For Al2AsP (P-4m2), the shear strain between [100] and [001] is sought at which the minimum direct gap equals 1.468 eV within 0.008 eV. All runs use PBE in GPAW 26.7.0. Of all possible settings, only 0, +1.5, +3 and +4.5 % are covered by calculations.

The first run, at +3 %, gives 1.395 eV. Since one run cannot show the direction, a second is made at 0 % after this low value. It returns 1.493 eV.

With the target bracketed by 0 % and +3 %, a run at +1.5 % follows and yields 1.453 eV. The target of 1.468 eV lies between the results for the neighbouring settings 0 % and +1.5 %, but neither result is within the tolerance. The closest is +1.5 %, with 1.453 eV. A straight line between the two results reaches the target at about +0.9 %.